The task is to find the biaxial strain in the (001) plane at which AlGa2InSb4 (Pm) has a density of 5.248 g/cm³, to within 0.010 g/cm³. The calculations use PET-OMAD-S in UPET 0.3.1. Only -1.6, -0.8, 0, +0.8 and +1.6 % can be chosen as settings for a run.

We begin with 0 %, which gives 5.301 g/cm³.

So far the result is too high. We know that stretching a crystal usually lowers its density, and this tells us which side to move to. The next setting is +0.8 %, and it gives 5.243 g/cm³. That is within the tolerance, and the search ends here.